The aim was to find which of 12 films with (001) faces has an ionisation energy of 7.42 eV to within 0.20 eV. Candidates were calculated one after another with GPAW 26.7.0 at the PBE0@PBE level. The structures used here were obtained from a preceding relaxation with PBE. The following table lists the candidates together with their band gap, taken from earlier calculations.

\begin{tabular}{lrrr}
\hline
candidate & crystal structure & film & band gap (eV) \\
\hline
SiO2(001) & P4\_12\_12 & 7.1 Å & 6.2 \\
AlPO4(001) & P2\_1 & 9.0 Å & 6.4 \\
ZrHfO4(001) & P2\_1/c & 10.8 Å & 6.1 \\
ZnP2O6(001) & C2/c & 7.1 Å & 4.6 \\
MgF2(001) & Pa-3 & 7.5 Å & 8.4 \\
KF(001) & rock salt & 13.5 Å & 7.8 \\
Ge3SeO5(001) & – & 11 Å, Se at the surface & 3.1 \\
SiGe(001) & C2/m & 10.2 Å, H-capped & 2.5 \\
Si(001) & Cmcm & 6.4 Å, H-capped & 2.0 \\
TlBr(001) & rock salt & 13.5 Å & 4.2 \\
SnF2(001) & P4\_12\_12 & 6.4 Å & 4.6 \\
TaNO(001) & P2\_1/c & 5.2 Å & 3.8 \\
\hline
\end{tabular}

Among films with (001) faces, a larger band gap has been found in earlier results to go mostly with a higher ionisation energy, and the selection was guided accordingly.

The calculation for AlPO4(001), chosen as the first candidate, yielded 9.54 eV.

The result lay above the target. Accordingly, a candidate with a smaller band gap was selected, namely TaNO(001) (3.8 eV), which gave 7.49 eV.

Agreement within the tolerance was thereby obtained, and the search among the crystals was ended after two runs.